Screening of crystals that contain gold by minimum optical phonon frequency

Which of 9 crystals that contain gold has a minimum optical phonon frequency of 63.76 cm⁻¹, within 2.00 cm⁻¹? Candidates were calculated one at a time with PBE in Quantum ESPRESSO 7.5.

Each candidate's volume per atom, known from previous calculations, is shown in the table below.

```
candidate,structure,volume per atom (Å³)
NaAuCl2,P4/mmm,22.3
InAuTeSe,P3m1,31.7
Hf2Au,I4/mmm,20.6
Ga2Au,antifluorite,19.9
AgAuSn,I4/mmm,20.8
Na2AuP,Cmcm,22.2
AuPdSn,I4/mmm,19.5
NiAuSi4,P4/mmm,15.8
CdAu3,Cu3Au type,18.5
```

Earlier results for crystals that contain gold showed that those with a larger volume per atom mostly had a lower minimum optical phonon frequency. This guided the choice of candidates. For InAuTeSe, the first candidate, the minimum optical phonon frequency came out as 18.28 cm⁻¹. The result was too low. Next came NaAuCl2, with a smaller volume per atom of 22.3 Å³, which gave 43.41 cm⁻¹. The value was below the target. A smaller volume per atom was needed, and AuPdSn, at 19.5 Å³, gave 49.46 cm⁻¹. This was too low, so a crystal with a smaller volume per atom came next: CdAu3, whose volume per atom was 18.5 Å³. It gave 65.03 cm⁻¹. Its result matched 63.76 cm⁻¹ within the tolerance, which made it the crystal looked for.